## Determination of the thickness of a film with (110) faces that yields a prescribed mean nearest-neighbour distance in GdS (rock salt)

For GdS (rock salt), the thickness of a film with (110) faces giving a mean nearest-neighbour distance of 2.710 Å within 0.001 Å is searched for, using PBEsol as implemented in the unnamed plane-wave code. The settings considered here are restricted to 3.9, 5.9, 7.8 and 9.8 Å.

The first run, at 7.8 Å, yields 2.712 Å.
The value is too high. To determine which way the setting should be changed, a further run is performed at 5.9 Å, which gives 2.709 Å.
The target is thus reached within the tolerance, and the search was completed after two runs.